For Zr3GeO8 (I-42m), the share of Zr replaced by Sn is varied until the density comes within 0.07 g/cm³ of 6.40 g/cm³, with each setting calculated in MACE 0.3.16 at the MACE-MPA-0+D3(BJ) level. Runs are restricted to the settings 0, 33.3, 66.7 and 100 %.

A first calculation at 33.3 % yields 6.26 g/cm³.

The value obtained so far lies below the target. To determine the direction in which to proceed, a run at 100 % is added, and 7.00 g/cm³ is obtained.

The target lies between the results at 33.3 % and 100 %, so the next run is made at 66.7 %, between these two settings. It gives 6.60 g/cm³.

The search ends without a match. Between 33.3 % and 66.7 %, which are neighbours among the available settings, the target of 6.40 g/cm³ is crossed, yet both results fall outside the tolerance. 33.3 % comes closest, giving 6.26 g/cm³. Linear interpolation places the target at about 47 %.

For reference, all runs are tabulated below in order of execution.

| share replaced (%) | density (g/cm³) |
|---|---|
| 33.3 | 6.26 |
| 100 | 7.00 |
| 66.7 | 6.60 |